Task: tune the strain along [001] under uniaxial stress until ZrO2 (Pca2_1) has a volume per atom of 11.568 Å³, within 0.010 Å³. All runs are rigid-ion Morse in LAMMPS 22 Jul 2025. The available settings are limited to -1.2, 0, +1.2 and +2.4 %, and the answer must be sought among these.

The first run, at 0 %, gives 11.413 Å³. With the value too low and knowing that stretching a crystal usually gives it more volume, we step over to +1.2 %. That run gives 11.492 Å³. Drawing a straight line through the last two points puts the target near +2.4 %. So next is +2.4 %: 11.571 Å³. This falls within the tolerance of the target, and the search ends after three runs.